The search covers 12 crystals of three elements and looks for a band gap of 2.29 eV, allowing 0.09 eV. Candidates are calculated singly with r2SCAN+D3(BJ), using the unnamed code.

The table below lists the mean nearest-neighbour distance of each candidate, as known from earlier calculations.

<table>
<tr><th>candidate</th><th>mean nearest-neighbour distance (Å)</th></tr>
<tr><td>K3Li3Bi2 (P-6m2)</td><td>3.1942</td></tr>
<tr><td>H7C11N (P2_1/c)</td><td>1.1571</td></tr>
<tr><td>Zr3PtSe8 (P-3m1)</td><td>2.6152</td></tr>
<tr><td>ZrHfSe6 (P-1)</td><td>2.5316</td></tr>
<tr><td>Zr3HfO8 (P-42m)</td><td>2.0654</td></tr>
<tr><td>H4C8N (P-1)</td><td>1.1695</td></tr>
<tr><td>YIn4N5 (C2/m)</td><td>2.2954</td></tr>
<tr><td>Cd3Te2Se (P3m1)</td><td>2.7302</td></tr>
<tr><td>AlInP2 (F-43m)</td><td>2.4146</td></tr>
<tr><td>Ti3GeC2 (P6_3/mmc)</td><td>2.2046</td></tr>
<tr><td>Ti3Te4S2 (P1)</td><td>2.5689</td></tr>
<tr><td>ReSnS4 (P-6m2)</td><td>2.4865</td></tr>
</table>

Earlier results for crystals of three elements indicate that a larger mean nearest-neighbour distance mostly goes with a smaller band gap, and the workflow uses this to choose among the candidates.

1. The first calculation, for Ti3GeC2, yields 0.00 eV.
2. The result falls short of the target, so the search moves to H4C8N, whose mean nearest-neighbour distance of 1.1695 Å is smaller. It gives 1.53 eV.
3. Since the result lies below the target, a crystal with a smaller mean nearest-neighbour distance is taken next: H7C11N, at 1.1571 Å, which gives 2.27 eV.

This crystal satisfies the target within the tolerance, which ends the search after three runs.